Among 11 crystals that contain sodium, we look for one with an effective hole mass of 0.67 mₑ within 0.08 mₑ. r2SCAN calculations in VASP handle one candidate after the other. The calculations start from structures already relaxed with PBE. Each candidate already has a minimum direct gap from earlier calculations. The table collects these values.

```json
[
  {"candidate": "K2NaCl3 (I4/mmm)", "minimum direct gap (eV)": 5.570},
  {"candidate": "Na2PtO3 (Fddd)", "minimum direct gap (eV)": 1.849},
  {"candidate": "Na5Br4Cl (I4/mmm)", "minimum direct gap (eV)": 4.951},
  {"candidate": "Na4SnS4 (P-42_1c)", "minimum direct gap (eV)": 2.562},
  {"candidate": "Na2TaNbO6 (P4/m)", "minimum direct gap (eV)": 2.615},
  {"candidate": "NaLiTaNbO6 (R3)", "minimum direct gap (eV)": 3.641},
  {"candidate": "NaLiTa2O6 (R3)", "minimum direct gap (eV)": 3.800},
  {"candidate": "Na3Li3As2 (P3m1)", "minimum direct gap (eV)": 1.231},
  {"candidate": "KNa2SbI6 (P4/m)", "minimum direct gap (eV)": 0.552},
  {"candidate": "Na3Li3P2 (P3m1)", "minimum direct gap (eV)": 1.663},
  {"candidate": "Na2TaSbO6 (R-3)", "minimum direct gap (eV)": 3.389}
]
```

The search draws on a trend from earlier results: crystals that contain sodium with a larger minimum direct gap mostly have a larger effective hole mass. The search begins with NaLiTa2O6, which gives 2.55 mₑ. Too high, so we choose KNa2SbI6, whose minimum direct gap is smaller at 0.552 eV. Its result is 0.63 mₑ. This crystal meets the target, and the search ends.